At what strain along [001] under uniaxial stress does the minimum direct gap of LiF (rock salt) come to 9.12 eV, within 0.01 eV? The runs below, done with WC in Elk, answer this. The structures used here come from an earlier relaxation with PBEsol, not with the method used for these values. I should say that runs are possible at -0.8, 0, +0.8 and +1.6 % and at nothing in between.

The first run, at +1.6 %, gave 9.02 eV.

Next comes +0.8 %, with a result of 9.07 eV. The reason for this choice is that the first run, at an end of the available settings, gave a value that was too low, which leaves only one side open.

Drawing a straight line through the last two results puts the target at roughly 0.00 %. The closest setting I could use was 0 %, and it gave 9.12 eV.

That meets the target within the tolerance, so there was no need to go further. In all, the search used three runs.

I have collected all of these runs in the table below, kept in the order in which they were made.

| strain (%) | minimum direct gap (eV) |
|---|---|
| 1.6 | 9.02 |
| 0.8 | 9.07 |
| 0 | 9.12 |